Biaxial strain in the (001) plane as a control parameter for the strain normal to the plane of TiSiO4 (F-43m)

The strain normal to the plane of TiSiO4 (F-43m) was calculated with SIESTA at the LDA+U level for several values of the biaxial strain in the (001) plane, until a value of 1.23 % was reached within 0.20 %. No runs are possible at settings other than -1.5, -0.75, +0.75 and +1.5 %.

The first calculation, performed at +1.5 %, yielded -2.34 %.

The value obtained so far was too low. Since a crystal that is stretched in a plane usually gets thinner across it, the search moved to -0.75 %, which gave 1.15 %.

The deviation from the target of 1.23 % is smaller than the tolerance, and the search was stopped at this point.